Among 9 crystals of three elements, one with a density of states near the Fermi level of 0.049 states/eV per atom within 0.010 states/eV per atom is sought. Each candidate is calculated separately using PBE+D3 in GPAW 26.7.0.

For each candidate, the volume per atom is already known from earlier calculations and is shown in the table.

```
candidate  structure  volume per atom (Å³)
LiMg2Zn      Heusler                  17.5
GaCuS2          P3m1                  19.1
LiMg2Tl      Heusler                  20.8
Al4PN3          P3m1                  12.6
InAuO           Cmme                  21.2
Ga4PN3          P3m1                  13.9
Li2InPb      Heusler                  20.2
In4PN3          P3m1                  17.9
Li2CdPb      Heusler                  19.4
```

Among crystals of three elements, a larger volume per atom has mostly gone together with a higher density of states near the Fermi level in earlier results, and the choice was made accordingly.

InAuO is calculated first. Its density of states near the Fermi level is 0.074 states/eV per atom. Because the result is too high, LiMg2Tl is calculated next, as its volume per atom of 20.8 Å³ is smaller. It gives 0.292 states/eV per atom. For LiMg2Tl, the result moved away from the target despite the rule of thumb. This indicates that volume per atom alone is not decisive. Since the value is too high, the next candidate should have a smaller volume per atom. Al4PN3 (12.6 Å³) is chosen and gives 0.053 states/eV per atom. This is the crystal being searched for, and the search ends after three runs.